Using the unnamed code with r2SCAN, I went through 9 sheets that contain magnesium one at a time to find one with an ionisation energy of 5.1 eV, within 0.1 eV. Earlier calculations give the band gap of every candidate, listed below.

```
candidate  band gap (eV)
MgTiP2S6           0.640
MgI2               4.335
MgAl2H8            5.380
MgZnCl4            5.326
MgCdBr4            4.102
MgSn2O3            2.502
Y2MgH8             3.196
MgZnBr4            4.137
MgMnBr4            2.954
```

Past results on sheets that contain magnesium point one way. A larger band gap usually comes with a higher ionisation energy, and that helps decide what to try. Candidate 1 is Y2MgH8, with an ionisation energy of 7.1 eV. That's too high, so next is a crystal with a smaller band gap: MgTiP2S6, at 0.640 eV. It gives 4.8 eV. Too low. Going to a larger band gap, I picked MgSn2O3 (2.502 eV), which gives 5.1 eV. This result fits, so this crystal is the answer and the search ends.